### A screen of crystals that contain titanium for a chosen longitudinal speed of sound

Among 12 crystals that contain titanium, we looked for one with a longitudinal speed of sound of 4.4 km/s, within 0.1 km/s. The longitudinal speed of sound was calculated with MACE-MPA-0 in MACE, candidate by candidate.

Each candidate came with a known mean atomic mass, shown below.

| candidate | structure | mean atomic mass (u) |
|---|---|---|
| Ti3V2Ge3 | P6_3/mcm | 57.92 |
| TiMoCN | P4mm | 42.46 |
| ZrTi2NbSi4 | Pm | 49.03 |
| TiPdPt2 | P4mm | 136.11 |
| TiNbRu4 | F-43m | 90.84 |
| Ba2LaTi3O8 | P4/mmm | 48.94 |
| TiTaWN3 | Pm | 75.78 |
| Ti3VO8 | C2/m | 26.88 |
| TiAlNi4 | F-43m | 51.60 |
| TiCrMoN3 | P3m1 | 39.64 |
| TiNbAlC | P-6m2 | 44.94 |
| TiTa2VC4 | P4/mmm | 63.59 |

For crystals that contain titanium, earlier data linked mean atomic mass and longitudinal speed of sound. A higher mean atomic mass mostly came with a lower longitudinal speed of sound. That guided which candidate we tried.

A first calculation on TiNbRu4 gave a longitudinal speed of sound of 5.5 km/s. Above the target. A crystal with a higher mean atomic mass was needed. We took TiPdPt2 (136.11 u), which gave 4.4 km/s. That was within the tolerance, so this crystal was the one sought. No more crystals were tried.